For Cs4HBr2F (Cmmm), the biaxial strain in the (010) plane giving a band gap of 3.26 eV (within 0.01 eV) is determined by PBE calculations in VASP. Calculations are available only at -3.6, -2.4, -1.2 and 0 %.

At 0 %, the first run yields 3.15 eV. With the value of the first run too low at the extreme setting, the search can proceed in one direction only. It continues with −2.4 %, giving 3.26 eV. The result is within tolerance, which ends the search after two runs.